For MgI2 (CdI2 type), we look for the biaxial strain in the (0001) plane at which the minimum direct gap equals 3.848 eV within a tolerance of 0.007 eV. The answer is found by running PBE+D3(BJ) calculations in VASP at several settings. Runs can be carried out at -2, -1, 0, +1 and +2 % and at no other settings.

The first run, at +1 %, gives 3.606 eV. This is too low, and a single run does not show which way to move, so a second run is made at -1 %, which gives 3.829 eV. The last step went in the right direction but not far enough, so the next run is made further on, at -2 %, and gives 3.847 eV. With this the search was complete, since the result is within the tolerance.

The following table records each of the runs described above, kept in the order in which they were made.

```
strain (%)  minimum direct gap (eV)
1                             3.606
-1                            3.829
-2                            3.847
```